How the minimum direct gap of Si7SnC8 (P3m1) depends on shear strain between [0001] and [1-100]: status of the search

I am looking for the shear strain between [0001] and [1-100] at which the minimum direct gap of Si7SnC8 (P3m1) comes to 3.48 eV (within 0.01 eV), using HSE06@PBE in GPAW 26.7.0. I did not relax the structures in this step. They come from an earlier relaxation with PBE. Runs are possible only at 0, +1.5, +3 and +4.5 %, so the answer has to come from these settings.

My first calculation was at 0 %. The result is 3.50 eV.

Since the first value, taken at one end of the available settings, was too high, the remaining candidates all lie on a single side. Next comes +3 %, and it gives 3.43 eV.

From a straight line through the two most recent points, the target should be near +0.9 %. Running at +1.5 %, the closest available setting, gives 3.48 eV.

That is close enough to the target of 3.48 eV, and the search ends here.